The question was at which biaxial strain in the (110) plane the strain normal to the plane of BaO2 (I4/mmm) reaches 0.532 %, within 0.100 %. I answered it with vdW-DF-cx calculations in SIESTA. Only -2, -1, +1 and +2 % are available as settings for these runs.

I started at +2 %, which gave −0.904 %. With the current value too low, and given that a crystal that is stretched in a plane usually gets thinner across it, the sensible next step was +1 %. It produced −0.461 %. From a linear estimate through the last two runs, the target should be at about −1.2 %. At −1 %, the nearest available setting, the result was 0.495 %. Since that falls inside the tolerance, no further runs were needed. In total it took three runs.